## Matching a wanted band gap among crystals of space group Pnma

The question is which of 8 crystals of space group Pnma has a band gap of 3.851 eV, within 0.200 eV. The band gap is calculated with SCAN in VASP 6.6.1, for one candidate at a time. Before these calculations, the structures were relaxed with PBE.

The table below lists the mean atomic mass of each candidate. These values are already known.

\begin{tabular}{lr}
\hline
candidate & mean atomic mass (u) \\
\hline
ZrPtSi & 105 \\
HfO2 & 70 \\
CaCO3 & 20 \\
SrI2 & 114 \\
SrCO3 & 30 \\
BaCO3 & 39 \\
Ni2Ge & 63 \\
MgCO3 & 17 \\
\hline
\end{tabular}

Among crystals of space group Pnma, the mean atomic mass and the band gap mostly move in opposite directions. So a higher mean atomic mass points to a smaller band gap. This guides the next choice.

BaCO3 is the first candidate. Its band gap is 4.796 eV.

The result is too high. The next candidate is HfO2, with a higher mean atomic mass of 70 u. It gives 3.852 eV.

So this crystal meets the target of 3.851 eV. The search stops.